Our goal is a density of 12.439 g/cm³ for Rh (hcp), within 0.010 g/cm³, and the setting we can change is the pressure. We find it by running r2SCAN calculations in VASP 6.6.1. Before we look for an answer, keep in mind that calculations can only be run at a fixed set of settings, namely 0, 1.5, 3, 4.5 and 6 GPa.

As a starting point we choose 0 GPa, and the calculation gives 12.371 g/cm³. Let us use what we know from physics. The current value is too low, and pressure raises the density. That points us toward 1.5 GPa, and the calculation gives 12.436 g/cm³. This is within the tolerance, so we stop. In total the search needed two runs.